Tuning the mean nearest-neighbour distance of WS2 (single layer) by biaxial strain in its plane

The question is at what biaxial strain in its plane the mean nearest-neighbour distance of WS2 (single layer) reaches 2.4186 Å, to within 0.0007 Å. It is answered by calculations with GFN1-xTB in tblite. Runs can only be done at -1, -0.5, 0, +0.5 and +1 %. Nothing in between is available.

A first calculation at 0 % comes out at 2.4173 Å. Current result too low. Physically, stretching a crystal usually moves its atoms apart. That points towards +0.5 %, which returns 2.4207 Å. Search ends without a match. The target of 2.4186 Å falls between the results for 0 % and +0.5 %, adjacent settings, and both miss by more than the tolerance. Best available: 0 %, giving 2.4173 Å. Linear interpolation puts the target at roughly +0.19 %.